Which of 9 crystals that contain lithium has a density of states near the Fermi level of 0.374 states/eV per atom, within 0.030 states/eV per atom? Candidates are calculated one at a time with RPBE in GPAW. The geometries were taken from earlier relaxations with PBEsol.

For all candidates the mean atomic mass is known in advance. The values are:

| candidate | structure | mean atomic mass (u) |
|---|---|---|
| Li6BiN | P-6m2 | 33.08 |
| Li2ZnPt | P4/mmm | 68.59 |
| LiB2C4 | Amm2 | 10.94 |
| Li3Ag | P6_3/mmc | 32.17 |
| LiAg2H6 | P321 | 25.41 |
| LiCo4Bi2P | P4/mmm | 86.45 |
| Li3Ag3AsP | P3m1 | 56.29 |
| LiFeAgTe2 | C2/m | 85.17 |
| LiPt4Bi2P | P4/mmm | 154.52 |

Among crystals that contain lithium, a higher mean atomic mass has mostly gone together with a higher density of states near the Fermi level in earlier results, and the choice was made accordingly.

LiB2C4 is calculated first. Its density of states near the Fermi level is 0.221 states/eV per atom. The result is too low, so a crystal with a higher mean atomic mass is chosen next: Li3Ag, with 32.17 u. It gives 0.361 states/eV per atom. With this result the search is complete: this crystal is the one required.